**Tuning the lattice parameter a of BaSrZr2O6 (P4/mmm) by pressure**

For BaSrZr2O6 (P4/mmm), the pressure is sought that gives a lattice parameter a of 5.8700 Å, with a tolerance of 0.0030 Å. All runs use rigid-ion Morse in LAMMPS. The available settings are limited to 0, 1.5, 3, 4.5 and 6 GPa, and each run uses one of these.

At 1.5 GPa the first result is 5.8923 Å. At this stage the result is too high, and pressure usually shortens the lattice parameters. Setting 3 GPa is therefore run next. It gives 5.8770 Å. Right direction, insufficient step. Next run at 4.5 GPa: 5.8623 Å. The search ends without a match. Settings 3 GPa and 4.5 GPa are adjacent, and their results bracket the target of 5.8700 Å, yet both fall outside the tolerance. The closest is 3 GPa, giving 5.8770 Å. Linear interpolation between them places the target at about 3.7 GPa.